**On the strain along [0001] under uniaxial stress needed for a given volume per atom in Si2Ge3Sn (P3m1)**

Which strain along [0001] under uniaxial stress gives Si2Ge3Sn (P3m1) a volume per atom of 24.396 Å³, within 0.020 Å³, is determined here by calculations with SevenNet-l3i5 in SevenNet. Runs could be performed at -2, -1, 0, +1 and +2 % and at no other settings.

The first run, at 0 %, gives 24.174 Å³.

Here the value was too low, and stretching a crystal usually gives it more volume. The next setting chosen on that basis was +2 %, giving 24.387 Å³. That result is within the tolerance, and no further runs were needed.